At which share of S replaced by O does the mean nearest-neighbour distance of BaS (rock salt) reach 2.8702 Å, within 0.0200 Å? We answer this with LDA calculations in ABINIT. Only the settings 0, 25, 50, 75 and 100 % are available for runs.

We start at 0 % and get 3.1429 Å. The first result, taken at an end of the range, was too high. That leaves settings on one side only, so we go on with 50 %, which yields 2.9752 Å. A straight line through the last two runs reaches the target at about 81 %. The nearest available setting is 75 %, which gives 2.8646 Å. This is within the tolerance, so the search stops here.